This search asks which pressure gives LaAl2BiO6 (P4_2/mcm) a lattice parameter c of 7.62 Å, to within 0.01 Å. Each step is a PBEsol calculation in the unnamed code. Each candidate setting must come from this list: 0, 4, 8, 12 and 16 GPa.

The search opens at 12 GPa with a result of 7.48 Å. The value so far is too low. Since pressure usually shortens the lattice parameters, the next run moves to 8 GPa, which gives 7.53 Å. A linear estimate from the last two results points to about 0.8 GPa. We run the closest setting, 0 GPa, and get 7.62 Å. This one is within the tolerance, and the search finishes.